We search 13 crystals that contain tin for a formation energy of -0.396 eV/atom, within 0.050 eV/atom, running PBE+D3(BJ) in VASP for one candidate at a time.

From earlier calculations, the mean nearest-neighbour distance of each candidate is already known:

| candidate | structure | mean nearest-neighbour distance (Å) |
|---|---|---|
| Sn3N4 | P6_3/m | 2.041 |
| ZrSnTeSe3 | P2_1/m | 2.716 |
| TaSnSe2S2 | P3m1 | 2.583 |
| HfSn3Te8 | P2/m | 2.936 |
| Mo2Sn2TeSe7 | Pm | 2.590 |
| SnSb2O6 | R3 | 2.047 |
| TiNbSnS6 | P3m1 | 2.484 |
| CdSn3O4 | Pmm2 | 2.197 |
| ZnSnPbS4 | R3m | 2.526 |
| ReSnTeS3 | P3m1 | 2.603 |
| ZnSnO2 | P2_1/m | 2.057 |
| TiSnSe2S2 | Pm | 2.506 |
| InAu2HgSn | P-6m2 | 2.815 |

For crystals that contain tin, earlier results show that the formation energy is mostly higher where the mean nearest-neighbour distance is larger. We let this guide the search.

The calculation for SnSb2O6, our first candidate, gives a formation energy of -1.313 eV/atom.

That's too low, so next is a crystal with a larger mean nearest-neighbour distance: ReSnTeS3, at 2.603 Å. It gives -0.203 eV/atom.

The linear estimate from the last two results points to a mean nearest-neighbour distance near 2.506 Å. The nearest remaining crystal is TiSnSe2S2 (2.506 Å), which gives -0.783 eV/atom.

A linear estimate based on the last two results gives a mean nearest-neighbour distance of about 2.571 Å. The closest remaining candidate, TaSnSe2S2 with 2.583 Å, gives -0.536 eV/atom.

From the last two results, a linear estimate places the target at a mean nearest-neighbour distance of about 2.627 Å. Among the candidates left, Mo2Sn2TeSe7 with 2.590 Å is nearest. It gives -0.333 eV/atom.

The search comes up empty this time. Every result so far, together with the rule we followed, points to a mean nearest-neighbour distance between 2.583 Å and 2.590 Å for the wanted crystal. Yet no untried candidate has a value in that window. Mo2Sn2TeSe7 came closest, with -0.333 eV/atom.